Here we have 15 crystals that contain gallium, and we look for one with a mean nearest-neighbour distance of 2.42 Å, within 0.03 Å. The mean nearest-neighbour distance is calculated for one candidate at a time with MACE-MPA-0 in MACE 0.3.16. We already have the mean atomic mass for all candidates, as listed here:

```
candidate	structure	mean atomic mass (u)
AlGa5N6	P3m1	38.30
Sc3GaO6	Cm	30.06
AlGa3InAs4N	Cm	66.47
Al3Ga2InP6	Pm	43.42
GaSb2P3	P-6m2	67.69
AlGaInSb2As	C2	88.33
AlGaIn2O6	Imm2	42.23
GaAlP2	Cm	39.66
YGaSb2	P3m1	100.54
AlGa4As5	I-4	68.05
Ga3AlN4	P-43m	36.52
CsGaS2	C2/c	66.69
Ga4InP5	I-4	54.86
Mg14GaSb	P-6m2	33.23
Sc2GaInS6	P-6m2	46.68
```

Earlier results for crystals that contain gallium show that those with a higher mean atomic mass mostly have a larger mean nearest-neighbour distance. We use this to guide our choice. We begin with YGaSb2, and the result is 2.78 Å. We are above the target, which points to a lower mean atomic mass. The next candidate is AlGaInSb2As, with a mean atomic mass of 88.33 u, and it gives 2.60 Å. The linear estimate from the last two results is a mean atomic mass of about 76.12 u. Among those left, AlGa4As5 is nearest at 68.05 u, and its result is 2.48 Å. With a straight line through the last two results, the target should be at a mean atomic mass of about 57.91 u. Nearest to that among the rest is Ga4InP5, at 54.86 u, which gives 2.41 Å. We have found our crystal, so the search is finished.